The task is to find the biaxial strain in the (001) plane for which the maximum zone-centre phonon frequency without LO shift of SnO2 (rutile) equals 722.5 cm⁻¹, allowing 1.0 cm⁻¹. Runs are done with PBE in VASP 6.6.1. We are restricted to -1.5, -1, -0.5 and 0 %. Any other setting cannot be run.

The first calculation, at 0 %, comes out at 706.4 cm⁻¹. A value below the target at the end of the range leaves only one direction open. The run with -1 % comes next and gives 723.0 cm⁻¹. This is close enough to 722.5 cm⁻¹, so the search ends here, after two runs.